A minimum optical phonon frequency of 101.7 cm⁻¹, to within 6.0 cm⁻¹, is the aim of a search among 13 crystals of two elements. Candidates are calculated one at a time with LDA in VASP.

The table below lists the volume per atom of the candidates as known from earlier calculations.

| candidate | structure | volume per atom (Å³) |
|---|---|---|
| Cd2Ge | antifluorite | 21.99 |
| BaS | NiAs type | 30.98 |
| RuW | P4/mmm | 14.37 |
| HgS | P6_3mc | 24.85 |
| CoCu2 | fluorite | 12.73 |
| CuRu | P4/mmm | 12.27 |
| AlN | wurtzite | 10.27 |
| TaSe2 | CdI2 type | 20.51 |
| MgAg2 | Immm | 16.59 |
| SiSn | Pmma | 26.15 |
| SiTe2 | CdI2 type | 26.19 |
| NaIn2 | P6_3/mmc | 24.56 |
| MgF2 | rutile | 10.38 |

For crystals of two elements, a larger volume per atom has mostly been found together with a lower minimum optical phonon frequency. The next candidate is chosen on this basis.

As the first candidate, TaSe2 is calculated, and its minimum optical phonon frequency comes out as 159.4 cm⁻¹.

The result exceeds the target, and a candidate with a larger volume per atom is therefore chosen, namely SiTe2 (26.19 Å³). It yields 83.5 cm⁻¹.

A straight line through the last two results places the target at a volume per atom of about 24.83 Å³. Of the remaining candidates, HgS comes nearest (24.85 Å³) and gives 22.7 cm⁻¹.

For HgS, the value departs from the target against expectation. Evidently more than the volume per atom matters, and further candidates are calculated. As the value is too low, Cd2Ge is calculated next, its volume per atom being smaller at 21.99 Å³. The result is 99.7 cm⁻¹.

This crystal is therefore the one sought, and the search is ended.